Using HSE06 in the unnamed plane-wave code, candidates from 14 films with (110) faces are calculated one after the other until one has an ionisation energy within 0.10 eV of 5.89 eV. The table below collects the band gap of each candidate, known from previous calculations.

```json
[
  {"candidate": "ZnCN2(110)", "crystal structure": "I-42d", "film": "15.5 Å", "band gap (eV)": 4.44},
  {"candidate": "HfO2(110)", "crystal structure": "Pca2_1", "film": "10.9 Å", "band gap (eV)": 5.19},
  {"candidate": "La2SeNF(110)", "crystal structure": "C2/m", "film": "11.4 Å", "band gap (eV)": 2.96},
  {"candidate": "HgZnTe2(110)", "crystal structure": "I-42d", "film": "8.9 Å", "band gap (eV)": 1.85},
  {"candidate": "CdSn4Se5(110)", "crystal structure": "I4/m", "film": "13.2 Å", "band gap (eV)": 0.94},
  {"candidate": "ScTaO4(110)", "crystal structure": "P2/c", "film": "7.3 Å", "band gap (eV)": 5.07},
  {"candidate": "LaNbO4(110)", "crystal structure": "C2/c", "film": "9.8 Å", "band gap (eV)": 5.29},
  {"candidate": "LaTaO4(110)", "crystal structure": "Cmc2_1", "film": "7.6 Å", "band gap (eV)": 5.37},
  {"candidate": "HfCu2Se3(110)", "crystal structure": "C2/m", "film": "7.5 Å", "band gap (eV)": 2.14},
  {"candidate": "MgZnTe2(110)", "crystal structure": "I-42d", "film": "15.5 Å", "band gap (eV)": 2.89},
  {"candidate": "Ga2GeTe(110)", "crystal structure": "I-42d", "film": "12.6 Å", "band gap (eV)": 1.12},
  {"candidate": "HC2N3(110)", "crystal structure": "Cmc2_1", "film": "11.6 Å", "band gap (eV)": 4.47},
  {"candidate": "Mn2As2O7(110)", "crystal structure": "C2/m", "film": "5.2 Å", "band gap (eV)": 3.69},
  {"candidate": "SiO2(110)", "crystal structure": "rutile", "film": "8.9 Å", "band gap (eV)": 5.63}
]
```

Earlier results for films with (110) faces show that those with a larger band gap mostly have a higher ionisation energy. This guides the choice among the candidates.

A first calculation on CdSn4Se5(110) returns 4.49 eV.

With the value too low, MgZnTe2(110) comes next for its larger band gap of 2.89 eV, and it gives 6.02 eV.

Above target, so the next pick is HfCu2Se3(110), whose band gap, 2.14 eV, is smaller. Result: 5.94 eV.

Close enough to 5.89 eV. This crystal is the one, found after three runs.